A target effective hole mass among crystals that contain germanium

Which of 10 crystals that contain germanium has an effective hole mass of 0.701 mₑ, within 0.060 mₑ? Candidates are calculated one at a time with PBE+D3(BJ) in CP2K. Before these calculations, all crystal structures had been relaxed with PBEsol.

Known band gaps of the candidates, taken from earlier calculations:

```
candidate           band gap (eV)
Rb2Ge2I3Br3 (Cm)              0.5
CaLiGeHO4 (P2_1)              4.0
Si5GeN8 (Cc)                  4.3
K2Ge2I3Br3 (Cm)               0.6
Ba3Al3SiGe2H3 (R3)            0.7
Rb2Ag2SiGeO6 (C2)             1.5
Tl2Ge2I3Br3 (Cm)              0.6
Mg3SiGe2N6 (P31c)             0.5
Li2GePbS4 (I-4)               1.1
SiGeSn2O8 (P2/m)              1.5
```

Among crystals that contain germanium, a larger band gap has mostly gone with a larger effective hole mass in earlier results, so the choice is made with that in mind.

1. Starting with Rb2Ag2SiGeO6, the result is 1.166 mₑ.
2. Above target, so the next pick is Rb2Ge2I3Br3, whose band gap, 0.5 eV, is smaller. Result: 0.054 mₑ.
3. A linear estimate from the last two results places the target near a band gap of 1.1 eV. The closest remaining candidate is Li2GePbS4 (1.1 eV), which gives 0.954 mₑ.
4. The linear estimate from the last two results is a band gap of about 0.9 eV. Of the crystals left, Ba3Al3SiGe2H3, at 0.7 eV, is nearest, and it gives 0.673 mₑ.

Found it. This crystal meets the tolerance after four runs.